**The work function of films that contain bismuth and the search for a match**

Among 8 films that contain bismuth, we look for one with a work function of 4.02 eV, within 0.03 eV. The work function is calculated for one candidate at a time with r2SCAN in the unnamed plane-wave code. The table below gives the mean nearest-neighbour distance for each candidate, taken from earlier calculations.

| candidate | crystal structure | film | mean nearest-neighbour distance (Å) |
|---|---|---|---|
| AlInBi2(010) | Amm2 | 12.1 Å | 2.93 |
| KBiS2(10-10) | R-3m | 6.0 Å | 2.71 |
| Ga5Bi3As2(110) | – | 11 Å, As at the surface | 2.60 |
| YBi(110) | rock salt | 11.0 Å | 3.11 |
| GaBi(110) | zinc blende | 6.7 Å | 2.75 |
| InSnBi(100) | I4mm | 3.6 Å | 3.09 |
| Ti2TaBi(110) | P4/mmm | 4.9 Å | 2.70 |
| InBiS2(100) | P2_1/m | 12.5 Å | 2.60 |

Among films that contain bismuth, a larger mean nearest-neighbour distance has mostly gone together with a smaller work function in earlier results, and the search makes use of this. Starting with AlInBi2(010), we find a work function of 4.28 eV. To bring the value down toward the target, we take InSnBi(100), with a larger mean nearest-neighbour distance of 3.09 Å. Its result is 4.04 eV. This result is within the tolerance, and so this crystal is the answer to the search.